# Volume per atom of PtSnS4 (P3m1) as a function of biaxial strain in the (0001) plane

For PtSnS4 (P3m1), which biaxial strain in the (0001) plane gives a volume per atom of 21.11 Å³? Within 0.03 Å³ is close enough. Calculations with rev-vdW-DF2 in CP2K will tell. Bear in mind that the runs are limited to -3, -2, -1 and 0 %.

Run one, at 0 %, returns 21.32 Å³. The result so far is too high. Physics gives a guide here: stretching a crystal usually gives it more volume. Following it, we choose −2 % and obtain 20.94 Å³. From the last two runs, a linear estimate gives roughly −1.1 %. The closest setting we can use is −1 %. There the value is 21.13 Å³. That lies within the tolerance. The search is complete after three runs.

For reference, the runs are set out below in the order in which they were done.

```
strain (%)  volume per atom (Å³)
0                          21.32
−2                         20.94
−1                         21.13
```